The question was which of 10 crystals that contain molybdenum had a shear modulus of 140.42 GPa, within 3.00 GPa. The shear modulus was calculated with PET-OMat-S in UPET, one candidate at a time. Previous calculations supplied the formation energy of all candidates, which are set out in the following table.

\begin{tabular}{lrr}
\hline
candidate & structure & formation energy (eV/atom) \\
\hline
Ta5MoC3N3 & Imm2 & -0.6659 \\
WMo3Si4Ge4 & I4mm & -0.2286 \\
TiTaMo & Imma & -0.0576 \\
MoSiGe & P4/nmm & -0.2969 \\
Co3Ni3Mo2 & Pmmm & 0.0227 \\
NbRuMo2 & Heusler & 0.1011 \\
CoMoSi & half-Heusler & -0.2039 \\
ZrMoSi & Fmmm & -0.4926 \\
Ga2MoB2 & Imm2 & 0.1703 \\
W3MoSi7Ge & Imm2 & -0.3081 \\
\hline
\end{tabular}

Among crystals that contain molybdenum, a higher formation energy had mostly gone with a lower shear modulus in earlier results. The choice of candidates followed this trend.

1. For Ta5MoC3N3, the first candidate, the shear modulus was 160.51 GPa.
2. Too high a value led to W3MoSi7Ge, whose formation energy of -0.3081 eV/atom was higher. The calculation gave 151.40 GPa.
3. A straight line through the last two results put the target at a formation energy of about 0.1231 eV/atom. Of the candidates left, NbRuMo2 came nearest, at 0.1011 eV/atom, and it gave 81.83 GPa.
4. By a linear estimate through the last two results, the target lay at a formation energy of about -0.2435 eV/atom. Of those not yet calculated, WMo3Si4Ge4, at -0.2286 eV/atom, came closest. It gave 139.13 GPa.

It was thus the crystal that had been looked for, with a result matching the target of 140.42 GPa.